Finding the biaxial strain in the plane normal to [001] that gives ZnGeP2 (chalcopyrite) a target width of the top valence band

Goal: a width of the top valence band of 1.60 eV (tolerance 0.01 eV) for ZnGeP2 (chalcopyrite), by adjusting the biaxial strain in the plane normal to [001]. Method: PBEsol in the unnamed code. My runs are restricted to a fixed set of settings, namely 0, +0.75, +1.5, +2.25 and +3 %.

I began with a run at +3 %, which gave 1.62 eV.

I started at the end of the available range and got a value that was too high. That leaves only the settings on one side, and I continued with +2.25 %, which gave 1.60 eV. The result lies within the tolerance of the target, so no further runs are needed.